This search looks for the biaxial strain in the (10-10) plane at which the volume per atom of AlB5N6 (P3m1) equals 6.36 Å³, with a tolerance of 0.02 Å³. The calculations are done with r2SCAN in VASP. No setting other than -3.6, -2.4, -1.2 and 0 % is available for a run.

A first calculation at 0 % yields 6.64 Å³. The current result is too high, and stretching a crystal usually gives it more volume. This points to −1.2 % as the next setting. The run there gives 6.50 Å³. By a linear estimate from the two most recent runs, the target lies at about −2.4 %. At −2.4 %, the nearest available setting, the result is 6.37 Å³. The target was 6.36 Å³. This result is within the tolerance, so no further run is needed.